**Finding the share of N replaced by C that gives Hf2Ti2NbN5 (Imm2) a chosen lattice parameter a**

This search looks for the share of N replaced by C that gives Hf2Ti2NbN5 (Imm2) a lattice parameter a of 3.141 Å ± 0.002 Å. The runs are made with r2SCAN in the unnamed code. Results can be obtained at 0, 40, 60, 80 and 100 % only.

The first run, at 100 %, gives 3.180 Å. The first run used an end setting. Its result is too high. So the remaining candidates all lie on one side. The run at 80 % comes next. It yields 3.173 Å. The direction was right, but the step was too small. The next run is at 60 % and gives 3.146 Å. The step helped but did not reach the target. A further step to 40 % gives 3.141 Å. This is within the tolerance. The search ends.